Question: which of 14 crystals of space group P3m1 has a maximum zone-centre phonon frequency without LO shift of 617.7 cm⁻¹, within 20.0 cm⁻¹? We calculate the maximum zone-centre phonon frequency without LO shift with PET-OMat-S in UPET, one candidate at a time.

The mean atomic mass of every candidate is already known:

| candidate | mean atomic mass (u) |
|---|---|
| CuAuBr2 | 105.08 |
| Y3Sc2GaN6 | 42.53 |
| Ga3InN4 | 47.50 |
| ZnSnSeS | 73.78 |
| Ni2AgIr3 | 133.65 |
| Mg2Hg4Te3S3 | 110.83 |
| HgPbTeSe | 153.59 |
| LaLuS3 | 82.01 |
| MnNiPt | 102.90 |
| Cd2Hg6Se3S5 | 114.10 |
| AlCo5Ag6 | 80.74 |
| InAuTe2 | 141.75 |
| Co4NiRh | 66.22 |
| YScBN3 | 31.12 |

The choice is guided by earlier results for crystals of space group P3m1, in which a higher mean atomic mass mostly meant a lower maximum zone-centre phonon frequency without LO shift.

We start with MnNiPt, which gives 271.9 cm⁻¹. Too low, so we go to a lower mean atomic mass: YScBN3 (31.12 u), which gives 695.3 cm⁻¹. On a straight line through the last two points, the target needs a mean atomic mass of roughly 44.28 u. Nearest among those left: Y3Sc2GaN6, at 42.53 u. It gives 594.2 cm⁻¹. After three runs, the search ends without a match. The rule behind the search, together with the results, puts the mean atomic mass of the wanted crystal between 31.12 u and 42.53 u, and no candidate we have not yet tried lies in that interval. The nearest result was for Y3Sc2GaN6, with 594.2 cm⁻¹.